## The share of Rh replaced by Co at which Rh (fcc) reaches the wanted mean nearest-neighbour distance

To find the share of Rh replaced by Co at which Rh (fcc) has a mean nearest-neighbour distance of 2.4848 Å (within 0.0100 Å), I did a series of SevenNet-0 runs with SevenNet 0.13.0. The calculations can only be run at 0, 25, 50, 75 and 100 %.

I started at 50 %, which gave 2.5980 Å. Too high, then, though from one point there's no telling which way to go. I therefore did a second run at 75 %, which came out at 2.5409 Å. A straight line through the last two runs reaches the target at about 100 %. The nearest available setting is 100 %, which gave 2.4907 Å. That falls within the tolerance, so no further runs were needed.